### Adjusting pressure to reach a target minimum direct gap in AlP (wurtzite)

For AlP (wurtzite), the pressure is varied until the minimum direct gap comes to 4.03 eV within 0.01 eV, with each run calculated by B3PW91 in PySCF. All structures come from an earlier relaxation with PBEsol. We can run the calculations at 0, 2, 4 and 8 GPa, and at no other settings.

The search begins at 0 GPa, which gives 3.74 eV. Too low at the extreme setting means the remaining settings are all on one side. The next run uses 4 GPa and returns 3.89 eV.

The linear estimate through the last two points is about 7.7 GPa. At 8 GPa, the nearest setting available, the result is 4.03 eV. Here the result falls within the tolerance around the target 4.03 eV, and the search ends.